# Which of the crystals that contain oxygen has the wanted density

Which of 14 crystals that contain oxygen has a density of 7.0 g/cm³, within 0.2 g/cm³? The density is calculated with rev-vdW-DF2 in VASP, one candidate at a time.

Before any calculation, the mean atomic mass of every candidate is at hand:

\begin{tabular}{lrr}
\hline
candidate & structure & mean atomic mass (u) \\
\hline
Hg2Sb2O5 & P-3m1 & 80.52 \\
GeSnI2O2 & P4mm & 79.52 \\
SnPb3O4 & Pm & 100.54 \\
SnPbO2 & Pmma & 89.48 \\
WO3 & P4/ncc & 57.96 \\
CdPbO2 & C2/m & 87.90 \\
MnPO3 & P4mm & 26.78 \\
PbSeO3 & P2\_1/m & 66.83 \\
TaWO4 & P-6m2 & 71.46 \\
CoCuO4 & Amm2 & 31.08 \\
GeTe3O & Cm & 94.29 \\
CuPbH12N2O6 & P-1 & 18.49 \\
MnBiSO2 & Pmm2 & 65.60 \\
NbSn2SbO6 & Pmm2 & 54.81 \\
\hline
\end{tabular}

Past calculations on crystals that contain oxygen point to a trend. A higher mean atomic mass mostly comes with a higher density. This guides the choice of candidates. First up is CdPbO2, with a result of 9.0 g/cm³. The result is too high. The next pick is WO3, with a lower mean atomic mass of 57.96 u. It returns 7.1 g/cm³. It lies within the tolerance, so this is the crystal that was sought. The search took two runs.